At which strain along [100] under uniaxial stress does Ba2HfPbO6 (P4/mmm) reach a density of 7.87 g/cm³, within 0.01 g/cm³? We answer that by running PBE calculations in Quantum ESPRESSO 7.5. Keep in mind that the choices are 0, +1.5, +3 and +4.5 %. We can't do a run at any other setting.

We start at 0 % and get 8.07 g/cm³. So far the result is too high. The physics helps here: stretching a crystal usually lowers its density. Following that, we pick +3 %, which comes out at 7.93 g/cm³. From a straight line through the last two runs, the target should be around +4.3 %. We run at +4.5 %, the nearest available setting, and get 7.87 g/cm³. So we're within the tolerance, and that ends the search.

Putting all of those runs in one place, in order, gives the following table.

\begin{tabular}{lr}
\hline
strain (\%) & density (g/cm³) \\
\hline
0 & 8.07 \\
3 & 7.93 \\
4.5 & 7.87 \\
\hline
\end{tabular}